## Finding the share of S replaced by Se that gives SrS (rock salt) a set mean nearest-neighbour distance

The mean nearest-neighbour distance of SrS (rock salt) depends on the share of S replaced by Se. We look for the setting that gives 3.06 Å, within 0.01 Å. Each run uses PBE in VASP. We can run the calculation only at 0, 25, 50, 75 and 100 %.

We begin with 50 %. This gives 3.09 Å.

Too high. To find the direction we need a second point. At 0 % the result is 3.03 Å.

The last two runs give a linear estimate of about 25 %. We choose 25 %, the closest setting, and find 3.06 Å.

This lies within the tolerance of the target, so the search ends.

Read the table from top to bottom to follow the runs as they happened.

```
share replaced (%)  mean nearest-neighbour distance (Å)
50                                                 3.09
0                                                  3.03
25                                                 3.06
```